Searching crystals that contain niobium for a set elastic constant C11

The task was to find, among 10 crystals that contain niobium, one whose elastic constant C11 was 199.59 GPa within 7.00 GPa. Candidates were calculated one at a time with PBEsol in GPAW 26.7.0.

Earlier calculations had given the volume per atom for every candidate, as listed below.

| candidate | structure | volume per atom (Å³) |
|---|---|---|
| NbAl2 | P6/mmm | 16.031 |
| Ta2NbP3 | P-62m | 15.540 |
| NbAl5 | R-3c | 16.093 |
| Nb2RuMo | P4/mmm | 15.842 |
| CsNbO3 | cubic perovskite | 13.737 |
| Li3NbTe4 | P-43m | 34.725 |
| NbWSi3Ge | P4mm | 14.265 |
| TaNbC2 | P-6 | 11.893 |
| Sr2NbAlO6 | Fm-3m | 11.733 |
| NbMnAlCo | F-43m | 12.758 |

Earlier results for crystals that contain niobium showed that those with a larger volume per atom mostly had a lower elastic constant C11, and this guided the choice.

1. For the first candidate, Li3NbTe4, the elastic constant C11 came out as 20.27 GPa.
2. To bring the value up, we picked NbAl5, with a smaller volume per atom of 16.093 Å³, and obtained 202.25 GPa.

This crystal was the one sought, which ended the search.